**Setting the transverse strain of AlBPN (P3m1) through the strain along [11-20] under uniaxial stress**

For AlBPN (P3m1), we look for the strain along [11-20] under uniaxial stress giving a transverse strain of -0.09 %, accepting results within 0.02 %. The calculations use PBEsol in Quantum ESPRESSO. The workflow supports runs at the following settings only: -1, -0.5, +0.5 and +1 %.

We start at +1 %, which gives -0.17 %. Because a crystal that is stretched in one direction usually shrinks across it and the current value is too low, the workflow selects -0.5 % as the next setting. It returns 0.08 %. Drawing a straight line through the two most recent points suggests about +0.52 %. The closest setting that can be used is +0.5 %, yielding -0.08 %. With this value inside the tolerance, the workflow finishes.